## Finding the biaxial strain in the (100) plane that gives FeCo2NiB4 (Pm) a target maximum atomic spin moment

The question is which biaxial strain in the (100) plane gives FeCo2NiB4 (Pm) a maximum atomic spin moment of 0.312 μB, within 0.008 μB. Runs at several settings with PBE in VASP 6.6.1 answer it. For reference, the available settings are -4.5, -3, -1.5 and 0 %, and no others.

The first run, at 0 %, gives 0.425 μB.

A value above the target at the outermost setting leaves settings on one side only. The next, −3 %, yields 0.309 μB. The result meets the target within the tolerance, which ends the search after two runs.